Which of the crystals that contain germanium has the elastic constant C11 I was after

The question is which of 10 crystals that contain germanium has an elastic constant C11 of 156 GPa, within 10 GPa. I calculated the elastic constant C11 one candidate at a time with PET-MAD-S 1.6 in UPET 0.3.1.

For each candidate, the volume per atom is known from earlier calculations and is shown below.

| candidate | structure | volume per atom (Å³) |
|---|---|---|
| Si5GeC4 | R3m | 12.6 |
| WSiGe | I4mm | 14.2 |
| Si3Ge | P3m1 | 20.8 |
| VAlGe2 | R3m | 18.8 |
| Ga2GeTe | I-42d | 26.4 |
| SrGeF6 | Fm-3m | 18.7 |
| InAg4Ge | P-6m2 | 18.6 |
| WSiGe | P4/nmm | 14.2 |
| MgAg2GeTe4 | I-4 | 31.9 |
| GeSnO3 | cubic perovskite | 12.9 |

Earlier results for crystals that contain germanium suggest that the elastic constant C11 is mostly lower when the volume per atom is larger. That guided my choice.

1. I began with WSiGe (P4/nmm). Its elastic constant C11 comes out at 346 GPa.
2. With the value too high, the next candidate is Ga2GeTe, with a larger volume per atom (26.4 Å³). It yields 81 GPa.
3. Linearly, the last two results point to a volume per atom of about 22.9 Å³. The nearest remaining crystal is Si3Ge with 20.8 Å³. It comes out at 161 GPa.

So this is the crystal I was looking for.